**A screen of crystals that contain niobium for a desired mean nearest-neighbour distance**

Calculations with PBE in the unnamed plane-wave code are used to search 13 crystals that contain niobium for one whose mean nearest-neighbour distance comes to 2.6487 Å, allowing a deviation of 0.0400 Å, with one candidate calculated at a time. The search can draw on the mean atomic mass, known for every candidate and set out in the table below.

```
candidate      structure  mean atomic mass (u)
Cs4NbBiBr4Cl8       C2/m                 79.82
ZrTi2Nb2N5          Imm2                 44.28
NbW                 R-3m                138.37
Zr2HfTaNb2N6        P3m1                 67.65
NbVW2               C2/m                127.88
Ta2NbN3              R32                 82.80
Nb2V2CN3              Cm                 42.72
NbPO4               Cmcm                 31.31
NbFeO4             I-4m2                 35.46
HfNbW2C3             R3m                 96.44
Ti2TaNbMo4        P2_1/m                 94.17
NbSb2AsO10          Amm2                 40.81
TaNbC              P-3m1                 95.29
```

Earlier results for crystals that contain niobium show that those with a higher mean atomic mass mostly have a larger mean nearest-neighbour distance, and this trend guides the choice of candidates.

The first crystal calculated is ZrTi2Nb2N5, which gives 2.1609 Å. Since this is too low, a crystal with a higher mean atomic mass is taken next: Ti2TaNbMo4, with a mean atomic mass of 94.17 u, which gives 2.7191 Å. A linear estimate from the two latest results gives a mean atomic mass of about 87.88 u for the target, and Ta2NbN3, which at 82.80 u comes nearest among the remaining crystals, gives 2.2304 Å. After three runs, the search ends without a match. Taken together with the rule that guided the selection, the results so far place the wanted crystal at a mean atomic mass between 82.80 u and 94.17 u, yet none of the candidates still untried falls within that interval. The closest result obtained was that of Ti2TaNbMo4, at 2.7191 Å.